This search looks for the pressure that brings the volume per atom of W6Mo (C2/m) to 15.667 Å³, with a tolerance of 0.030 Å³, using r2SCAN calculations run in VASP. We were able to run the calculations at 0, 3, 6 and 12 GPa, and at no other settings.

A first calculation at 3 GPa gives a value of 15.789 Å³. With the value too high, the choice of the next setting follows from the fact that pressure lowers the volume per atom. Accordingly, 12 GPa is tried next, and it yields 15.381 Å³.

From a straight line through the latest two values, the target falls at roughly 5.7 GPa. Running the nearest setting, 6 GPa, gives 15.647 Å³. The result is close enough to the target of 15.667 Å³, and the search stops after three runs.